Which of the crystals of three elements has the phonon-limited hole mobility at 300 K we are after?

In this example we search 11 crystals of three elements for one with a phonon-limited hole mobility at 300 K of 68 cm²/(V s), within 10 cm²/(V s). Each candidate's phonon-limited hole mobility at 300 K is calculated in turn with r2SCAN in VASP 6.6.1. For the mobility, the bands were fitted to HSE06 in VASP, and the electron–phonon couplings come from a GGA in Quantum ESPRESSO. The table below lists the effective hole mass of each candidate, taken from earlier calculations.

\begin{tabular}{lr}
\hline
candidate & hole mass (mₑ) \\
\hline
NbRhSi (half-Heusler) & 0.410 \\
Si2BP (I-42d) & 0.285 \\
TiIrSb (half-Heusler) & 0.544 \\
GaAl3N4 (P-43m) & 0.642 \\
Al3AsP2 (I-4m2) & 0.331 \\
Al4PN3 (Pm) & 0.394 \\
SrAg2Se2 (P-3m1) & 0.303 \\
PbTiO3 (P4mm) & 0.521 \\
SrAl2C2 (P-3m1) & 0.458 \\
Ba2AuN (R3m) & 1.202 \\
GaInP2 (P-4m2) & 0.198 \\
\hline
\end{tabular}

Among crystals of three elements, a larger effective hole mass has mostly gone with a lower phonon-limited hole mobility at 300 K in earlier results, and this helps us decide what to try next. Our first calculation is for GaInP2, and it gives 244 cm²/(V s). We are above the target, so we go to SrAl2C2, whose effective hole mass is larger at 0.458 mₑ. This gives 58 cm²/(V s). That falls within the tolerance, so the search among the crystals is complete.